**Adjusting pressure to reach a chosen lattice parameter a in La2AlRuO6 (P4/mmm)**

Aim of this series: the pressure giving La2AlRuO6 (P4/mmm) a lattice parameter a of 5.469 Å within 0.010 Å, found from runs with SevenNet-l3i5 in SevenNet 0.13.0. Runs were possible only at 0, 5, 10 and 20 GPa.

The first run, at 0 GPa, gave 5.533 Å. Since the value was too high and pressure usually shortens the lattice parameters, the setting was moved to 10 GPa. That run gave 5.420 Å. The last two results, joined by a straight line, put the target near 5.7 GPa. The next run was at 5 GPa, the closest available, and gave 5.475 Å. The search ended here, since the result was inside the tolerance. Total: three runs.

Each run described above is listed here in the order it was done.

\begin{tabular}{lr}
\hline
pressure (GPa) & a (Å) \\
\hline
0 & 5.533 \\
10 & 5.420 \\
5 & 5.475 \\
\hline
\end{tabular}